**Finding the thickness of a film with (11-20) faces for a target minimum direct gap in ZnCdTeSe (R3m)**

We look for the thickness of a film with (11-20) faces at which ZnCdTeSe (R3m) has a minimum direct gap of 1.529 eV. A deviation of up to 0.020 eV is accepted. The calculations use PBE in VASP 6.6.1. The available settings are limited to 6.6, 10.9, 15.3 and 19.7 Å.

The first setting tried is 15.3 Å. The calculation gives 1.133 eV. This value is too low. One run does not show which way to go. A second run is therefore made at 19.7 Å. It gives 1.018 eV. The value moved away from the target. We therefore try 10.9 Å, in the opposite direction. This gives 1.301 eV. The direction was right, but the step was too short. We go further, to 6.6 Å. This gives 1.515 eV. The result falls inside the tolerance. The search is complete.

The table below gives each run in turn. The sequence matches the order of the work.

| thickness (Å) | minimum direct gap (eV) |
|---|---|
| 15.3 | 1.133 |
| 19.7 | 1.018 |
| 10.9 | 1.301 |
| 6.6 | 1.515 |